The task was to find the biaxial strain in the (001) plane that brought the mean nearest-neighbour distance of Co3SiSn3 (Cm) to 2.4035 Å, within 0.0020 Å. Calculations were done with PET-OMAD-S in UPET. Only the settings -1, 0, +1 and +2 % were accessible to the calculations.

The search began at 0 %, with a result of 2.3986 Å. The value was too low. Since stretching a crystal usually moves its atoms apart, the next run used +1 %, which gave 2.4078 Å. The search ended without a match. 0 % and +1 % were adjacent settings whose results bracketed 2.4035 Å, yet both fell outside the tolerance. +1 % came closest with 2.4078 Å. Linear interpolation put the target at roughly +0.5 %.